Target maximum zone-centre phonon frequency without LO shift of GaAlAs2 (P-4m2): determination of the required biaxial strain in the (110) plane

Sought is the biaxial strain in the (110) plane at which GaAlAs2 (P-4m2) has a maximum zone-centre phonon frequency without LO shift of 363.04 cm⁻¹, within 0.70 cm⁻¹. Calculations with PBE in the unnamed plane-wave code are used. The settings available for runs are limited to -3, -1.5, 0 and +1.5 %.

The first run, at 0 %, gives 357.74 cm⁻¹. Too low. A second run at +1.5 % is needed to establish the direction and gives 352.38 cm⁻¹. A straight line through the last two runs reaches the target at about -1.5 %. The nearest available setting is -1.5 %, which gives 362.56 cm⁻¹. This result lies within the tolerance of the target value, so no further runs were made.